We want the biaxial strain in the (11-20) plane at which SiGe (wurtzite) has a volume per atom of 20.6 Å³. A tolerance of 0.1 Å³ is allowed. The runs use PET-OMAD-S in UPET. Only -2.4, -1.2, 0, +1.2 and +2.4 % can be used as settings.

At 0 %, the first run gives 21.2 Å³. We try -1.2 % next, because the value is too high and stretching a crystal usually gives it more volume. The run gives 20.9 Å³. From the last two runs, a linear estimate gives about -2.4 %. The closest setting we can use is -2.4 %. This gives 20.5 Å³. That is close enough to 20.6 Å³. We stop here.